Mean nearest-neighbour distance of KF (rock salt) as a function of share of F replaced by H

Goal: find the share of F replaced by H at which the mean nearest-neighbour distance of KF (rock salt) equals 2.6570 Å to within 0.0070 Å. Method: PET-OMAD-S calculations in UPET 0.3.1. Only the following settings can be used in a run: 0, 25, 50, 75 and 100 %.

The first run, at 50 %, gives 2.6997 Å. The result is too high, and one point does not give a direction. A second run at 25 % gives 2.6779 Å. A straight line through the last two runs reaches the target at about 1 %. The nearest available setting is 0 %, and it gives 2.6547 Å. The result meets the target of 2.6570 Å within the tolerance. The search stops here.